# Finding the pressure that gives Mg3PbS4 (R3m) a chosen lattice parameter a

The task is to find the pressure at which Mg3PbS4 (R3m) has a lattice parameter a of 3.9189 Å. A deviation of 0.0070 Å is allowed. Each run uses PET-MAD-S 1.6+D3(BJ) in UPET. The calculations can be done only at 0, 1.5, 3, 4.5 and 6 GPa.

At 0 GPa, the first run gives 4.0373 Å. The last result was too high. The next step follows from the fact that pressure usually shortens the lattice parameters. We therefore try 3 GPa. The run gives 3.9586 Å. A linear estimate from the last two runs points to about 4.5 GPa. We take the nearest setting, 4.5 GPa. The result is 3.9236 Å. The tolerance is met. The search took three runs in total.